Among 15 crystals that contain calcium, we look for one whose formation energy is −3.420 eV/atom, to within 0.100 eV/atom. Each candidate is calculated in turn with r2SCAN, using the unnamed plane-wave code. Previous calculations provide the volume per atom for all candidates. They are shown in the table that follows.

| candidate | structure | volume per atom (Å³) |
|---|---|---|
| Ca2Co2O5 | P4/mmm | 11.24 |
| Sr2CaTi3O9 | P4/mmm | 11.76 |
| CaSn2PbO6 | P4/mmm | 13.24 |
| Ba2SrCaLi4Bi4 | C2/m | 30.43 |
| CaGaO | P4/nmm | 16.47 |
| CaInAsSe | R3m | 31.87 |
| Ca6SiGeN2 | Fm-3m | 21.94 |
| Ca2InN | Cmcm | 21.96 |
| CsRb4Ca2As3 | I4/mmm | 36.69 |
| BaCaNb2O6 | P4/mmm | 13.27 |
| CaHgCl3 | R3c | 28.56 |
| Ca3Nb2O8 | C2/m | 14.57 |
| Ca3Ag3AsP2 | P3 | 20.39 |
| CaLa3Sn2 | P-3m1 | 32.01 |
| CaInAgSe3 | Cm | 30.44 |

In earlier results for crystals that contain calcium, the crystals whose volume per atom is larger mostly have a formation energy that is higher. This trend guides the choice. Starting with CsRb4Ca2As3, we find a formation energy of −0.727 eV/atom. Since the value is too high, the next candidate is Sr2CaTi3O9, with a smaller volume per atom of 11.76 Å³. Its result is −3.433 eV/atom. With this, the crystal that matches the target of −3.420 eV/atom has been found.